Searching crystals that contain nitrogen for a wanted minimum direct gap

The aim is to find, among 9 crystals that contain nitrogen, a crystal whose minimum direct gap is 3.6 eV within 0.1 eV. We calculate one candidate after another, using MS2 in VASP. The calculations start from structures that had already been relaxed with PBE. The mean atomic mass needs no new calculation. The values for all candidates are these:

| candidate | structure | mean atomic mass (u) |
|---|---|---|
| ScInN2 | P3m1 | 46.95 |
| Al7InN8 | P3m1 | 25.98 |
| Si2GeN4 | P2_1/m | 26.40 |
| Si5GeN8 | Pm | 23.22 |
| Al7GaN8 | P3m1 | 23.17 |
| ScInN2 | Cm | 46.95 |
| Sc4Al2InN7 | I4mm | 31.90 |
| Sc2AlGaN4 | P4/mmm | 30.33 |
| Ti3Si3N8 | Pm | 24.28 |

For crystals that contain nitrogen, earlier results suggest that the minimum direct gap is mostly smaller where the mean atomic mass is higher. We let this guide the search. We start with ScInN2 (Cm), which gives 1.4 eV. The value is too low. Sc2AlGaN4 has a lower mean atomic mass, namely 30.33 u, so it comes next, giving 0.8 eV. For Sc2AlGaN4 the result moved the wrong way, against the rule of thumb, which shows that the mean atomic mass does not settle everything. The search continues. To bring the result up, we choose Al7GaN8, whose mean atomic mass is lower at 23.17 u. The calculation gives 3.6 eV. This crystal meets the target of 3.6 eV within the tolerance, which ends the search after three runs.